# Searching among crystals of space group R3m that contain phosphorus for a chosen minimum optical phonon frequency

We search 11 crystals of space group R3m that contain phosphorus for one with a minimum optical phonon frequency of 34 cm⁻¹, give or take 5 cm⁻¹, running PBE in the unnamed plane-wave code for one candidate at a time. The mean nearest-neighbour distances of the candidates come from earlier calculations and are listed below.

```json
[
  {"candidate": "In5AsP4", "mean nearest-neighbour distance (Å)": 2.588},
  {"candidate": "Al4P3N", "mean nearest-neighbour distance (Å)": 2.201},
  {"candidate": "GaIn4P5", "mean nearest-neighbour distance (Å)": 2.518},
  {"candidate": "CaZnPI", "mean nearest-neighbour distance (Å)": 2.726},
  {"candidate": "Al2GaIn2P5", "mean nearest-neighbour distance (Å)": 2.417},
  {"candidate": "In3BAs2P2", "mean nearest-neighbour distance (Å)": 2.385},
  {"candidate": "AlInP2", "mean nearest-neighbour distance (Å)": 2.428},
  {"candidate": "AlGaPN", "mean nearest-neighbour distance (Å)": 2.001},
  {"candidate": "V2MnCoP2", "mean nearest-neighbour distance (Å)": 2.296},
  {"candidate": "B4P3N", "mean nearest-neighbour distance (Å)": 1.823},
  {"candidate": "AlIn4Sb3P2", "mean nearest-neighbour distance (Å)": 2.652}
]
```

Earlier results for crystals of space group R3m that contain phosphorus show that those with a larger mean nearest-neighbour distance mostly have a lower minimum optical phonon frequency. This guides the choice of candidates.

We start with B4P3N and get 173 cm⁻¹.

Too high. We pick In5AsP4 with a larger mean nearest-neighbour distance of 2.588 Å and obtain 35 cm⁻¹.

This crystal fits 34 cm⁻¹, so the search closes after two runs.